For V2RuMo (Heusler), the aim is to locate the pressure at which the lattice parameter a equals 5.9953 Å within 0.0020 Å. The runs below were done with WC in GPAW 26.7.0. Calculations for this entry are available only at 0, 1.5, 3, 4.5 and 6 GPa.

The first run, at 4.5 GPa, gives 5.9839 Å. Given that pressure usually shortens the lattice parameters, a result that is too low calls for a move toward 1.5 GPa. The run there gives 6.0060 Å. A straight line through the last two runs reaches the target at about 3.0 GPa. The nearest available setting is 3 GPa, which gives 5.9948 Å. This result lies within the tolerance, and the search ends.